## Search for a target ionisation energy among films with (010) faces

Out of 12 films with (010) faces, the search looks for one with an ionisation energy of 4.658 eV ± 0.200 eV. Each candidate is calculated in turn with HSE03 in VASP 6.6.1. Prior to these calculations, all structures had been relaxed using PBEsol. The table below lists, for each candidate, the band gap obtained in earlier calculations.

```
candidate        crystal structure                    film  band gap (eV)
Al4Sb3As(010)                   Cm                   8.6 Å            1.2
Sc2AlIn3N6(010)                  –  10 Å, N at the surface            1.1
ScAlN2(010)                   C2/m                   7.6 Å            1.5
GeSnO4(010)                 P2_1/c                   4.6 Å            3.3
SnS(010)                      Pnma                   6.0 Å            0.9
Ge2SnTe3(010)                   Cm                   6.4 Å            0.7
HfTiO4(010)                 P2_1/m                   7.7 Å            5.2
AlH3(010)                     Pnnm                  11.0 Å            3.7
Ta2O5(010)                       –  13 Å, O at the surface            2.0
YScInN3(010)                  Imm2                   9.4 Å            2.2
YSc2N3(010)                   Immm                   9.3 Å            0.9
Al5As3P2(010)                   Cm                   5.9 Å            0.7
```

For films with (010) faces, earlier results indicate that band gap and ionisation energy mostly rise together. Candidates with a larger band gap are therefore expected to have a higher ionisation energy.

For GeSnO4(010), the first crystal calculated, the ionisation energy is 9.216 eV.

To bring the result down, a crystal with a smaller band gap is chosen, namely Ge2SnTe3(010) at 0.7 eV, and it yields 4.793 eV.

This crystal is the one that was sought, and the search ends here.